For As2Se3 (single layer), we seek the share of Se replaced by S that brings the ionisation energy to 5.487 eV, allowing a deviation of 0.030 eV. The values come from Quantum ESPRESSO calculations with PBE. Calculations are available at 0, 33.3, 83.3 and 100 % and at no other settings.

Starting at 100 % gives a value of 6.006 eV. The first run was placed at one end of the range of settings, and its result came out too high. Only settings on one side are left to try, so the search moves to 83.3 %, which gives 5.922 eV. Still short of the target after a step in the correct direction, the search continues at 33.3 %, which gives 5.607 eV. A linear estimate from the last two results puts the target near 14 %. The closest setting that can be used is 0 %, where the result is 5.487 eV. With this result inside the tolerance, the search stops here, having taken four runs.